We sought the pressure at which the lattice parameter a of Al5CoRh4 (P4/m) reached 6.5545 Å to within 0.0090 Å, using MACE-MPA-0 calculations in MACE. Only the settings 0, 5, 10 and 20 GPa were accessible to the calculations.

Starting at 0 GPa, we obtained 6.6570 Å.
The result so far was too high. It is known that pressure usually shortens the lattice parameters, so 10 GPa was chosen next and gave 6.5603 Å.
This met the target of 6.5545 Å within the tolerance after two runs in total.